Screening films with (10-10) faces by electron affinity

The runs below search 9 films with (10-10) faces for one with an electron affinity of 3.61 eV, within 0.08 eV. Candidates are taken in turn, and each is calculated with SCAN in VASP 6.6.1. The crystal structures used here had already been relaxed with PBEsol before these calculations were run.

The table below shows the band gap of every candidate, as known from earlier calculations.

```
candidate         crystal structure                     film  band gap (eV)
BN(10-10)                         –    9 Å, B at the surface          4.229
Al6SbAs5(10-10)                P31m                    6.1 Å          0.954
Al6SeC3S2(10-10)                  –  10 Å, Al at the surface          1.857
SiC(10-10)                   P6_3mc         10.7 Å, H-capped          2.948
SiGe(10-10)                wurtzite         16.9 Å, H-capped          0.856
CdPbS2(10-10)                  R-3m                    3.5 Å          0.810
BP(10-10)                  wurtzite                   11.0 Å          0.764
AlSb(10-10)                wurtzite                   15.1 Å          1.156
Ge(10-10)                  P6_3/mmc         13.9 Å, H-capped          0.624
```

Since earlier results for films with (10-10) faces show that those with a larger band gap mostly have a smaller electron affinity, the band gap served as a guide in choosing the next candidate.

The search starts with SiC(10-10), whose electron affinity comes out at 2.26 eV. That result is too low, so the next candidate is a crystal with a smaller band gap: SiGe(10-10), whose band gap is 0.856 eV. It gives 3.63 eV. This crystal is the one that was looked for, and the search stopped here.